The question here is which biaxial strain in the (0001) plane brings the strain normal to the plane of Ge (P6_3/mmc) to -0.464 %, within 0.090 %. We answer it with Tersoff calculations in LAMMPS 22 Jul 2025. The choice is limited to the settings that can actually be calculated, namely -2.4, -1.2, +1.2 and +2.4 %.

The first run, at +2.4 %, gives -0.845 %.

Physics gives a clear hint here, since a crystal that is stretched in a plane usually gets thinner across it. As the value so far is too low, the next step is -1.2 %, which yields 0.474 %.

A linear estimate from the last two runs points to about +1.4 %. The nearest setting we can use is +1.2 %, and it gives -0.437 %.

That is within the tolerance, so the search ends here after three runs.